The formation energy of MgGeN2 (Pna2_1) as a function of share of Ge replaced by Si: work so far

The question for MgGeN2 (Pna2_1) is at which share of Ge replaced by Si its formation energy reaches −0.886 eV/atom, within 0.030 eV/atom. We answer it with SevenNet-l3i5+D3(BJ) calculations in SevenNet 0.13.0. The setup allows runs at 0, 25, 50, 75 and 100 % only, and nothing in between.

A first run at 50 % yields −1.031 eV/atom.

This is too low. A single run says nothing about which way the value moves, so we tried 25 % as well and got −0.880 eV/atom.

This lies close enough to the target value of −0.886 eV/atom, so no further runs are needed.

Interpolated between the calculated points, the value −0.886 eV/atom is reached at roughly 26.0 %.